# Which pressure brings the minimum direct gap of AgCl (rock salt) to its target value

The question for this part of the work was at what pressure the minimum direct gap of AgCl (rock salt) comes to 3.133 eV, within 0.020 eV. We answered it with PBEsol calculations in VASP. The calculations could only be carried out at 0, 1.5, 3 and 6 GPa, so the answer has to be read from these settings.

We began at 3 GPa and obtained 3.214 eV. The result lay too high. To learn which way to move, we ran a second calculation at 6 GPa, giving 3.374 eV.

Following a straight line through the previous two results, we expected to meet the target at about 1.5 GPa. The closest available setting, 1.5 GPa, gave 3.127 eV. Since this is within the tolerance, the search was complete.

For reference, every run mentioned above is collected in the following table in the order it was carried out.

| pressure (GPa) | minimum direct gap (eV) |
|---|---|
| 3 | 3.214 |
| 6 | 3.374 |
| 1.5 | 3.127 |